This search looks for the strain along the line at right angles to a shortest lattice vector under uniaxial stress that brings the ionisation energy of GaTe (single layer) to 5.095 eV within 0.010 eV, using Quantum ESPRESSO with PBEsol. The settings available for a run are 0, +1, +2 and +4 %, and nothing in between.

Running at 0 % first, we obtain 4.977 eV. With the first run at the end of the range already too low, every remaining candidate lies on one side. The workflow picks +2 % and obtains 5.093 eV. Since the value is within the tolerance, the workflow stops at this point.